### A target ionisation energy among films with (001) faces

Here we search among 11 films with (001) faces for one with an ionisation energy of 8.90 eV, within 0.20 eV. Each candidate is calculated in turn with HSE06 in Quantum ESPRESSO. Before these calculations, the structures were relaxed with a different method, r2SCAN. For each candidate, the band gap is available from previous calculations and is listed below.

\begin{tabular}{lrrr}
\hline
candidate & crystal structure & film & band gap (eV) \\
\hline
CsAgCl2(001) & Cmcm & 11.1 Å & 4.1 \\
CaCl2(001) & Pnnm & 4.1 Å & 6.8 \\
NaHS(001) & P2\_1/m & 11.6 Å & 4.3 \\
SrS(001) & rock salt & 9.0 Å & 3.6 \\
SiO2(001) & rutile & 4.0 Å & 3.9 \\
LiScO2(001) & P4\_12\_12 & 8.2 Å & 4.6 \\
La3SiI5(001) & P-1 & 9.1 Å & 1.0 \\
BaO(001) & rock salt & 8.4 Å & 2.9 \\
CdCl2(001) & Pnnm & 9.7 Å & 3.6 \\
TiO2(001) & Pbcn & 4.9 Å & 4.0 \\
CaMoO4(001) & I4\_1/a & 8.5 Å & 4.8 \\
\hline
\end{tabular}

To choose the next candidate, we rely on a trend seen in earlier results for films with (001) faces: a larger band gap mostly comes with a higher ionisation energy.

Our first choice is LiScO2(001). Its ionisation energy is 5.95 eV. The result is below the target, so we pick a crystal with a larger band gap. CaCl2(001), at 6.8 eV, gives 8.94 eV. With this result inside the tolerance, the search has found its crystal after two runs.